Using SevenNet with SevenNet-l3i5, we determine the biaxial strain in the (0001) plane at which the density of ZnNiSn2 (P-3m1) comes to 7.79 g/cm³, allowing a tolerance of 0.01 g/cm³. Runs are limited to -3, -2, -1 and 0 %, and no intermediate settings are available.

A first calculation is made at 0 % and gives 7.51 g/cm³. Physically, stretching a crystal usually lowers its density. As the value so far is too low, the next run was made with −1 %, which yields 7.61 g/cm³.

A straight line through the last two runs reaches the target at about −2.8 %. The nearest available setting is −3 %, which gives 7.80 g/cm³. This lies within the tolerance, and the search is complete after three runs in total.